### Density screening across crystals that contain oxygen

Question: which of 9 crystals that contain oxygen has a density of 5.3 g/cm³, within 0.2 g/cm³? The density is calculated with MACE-MPA-0+D3(BJ) in MACE, one candidate at a time.

Known mean atomic mass of the candidates:

| candidate | mean atomic mass (u) |
|---|---|
| Hf4SiGeSn2O16 (P-4m2) | 54.5 |
| ZrHfO4 (P2_1/m) | 55.6 |
| Si2GeO6 (C2) | 25.0 |
| MgZn3CdO5 (R3m) | 41.3 |
| HfSiO4 (P-3m1) | 45.1 |
| Li2LaAlO4 (C2/m) | 30.5 |
| Sc2AlGaO6 (R-3) | 28.3 |
| Ba6Na2TaBiO12 (R-3) | 66.0 |
| Ti2SnPbO6 (P4/mmm) | 51.8 |

For crystals that contain oxygen, earlier results indicate that the density is mostly higher when the mean atomic mass is higher. This is used to select candidates.

First, Si2GeO6 is calculated, giving 3.2 g/cm³.

Below target, so the next choice is MgZn3CdO5, with a higher mean atomic mass of 41.3 u. It yields 5.3 g/cm³.

This crystal satisfies the tolerance for the target value 5.3 g/cm³, which ends the search after two runs.